## Finding the biaxial strain in the (10-10) plane that gives InSb (wurtzite) a chosen mean nearest-neighbour distance

At which biaxial strain in the (10-10) plane does the mean nearest-neighbour distance of InSb (wurtzite) come to 2.8188 Å, within 0.0010 Å? We answer this with PET-MAD-S 1.6 calculations in UPET 0.3.1. The search is limited to the settings -1, 0, +1 and +2 %.

First run: at 0 %, the value is 2.8308 Å. The value so far is too high. We know that stretching a crystal usually moves its atoms apart. The next setting is therefore -1 %. It gives 2.8188 Å. This is close enough. The search is complete after two runs.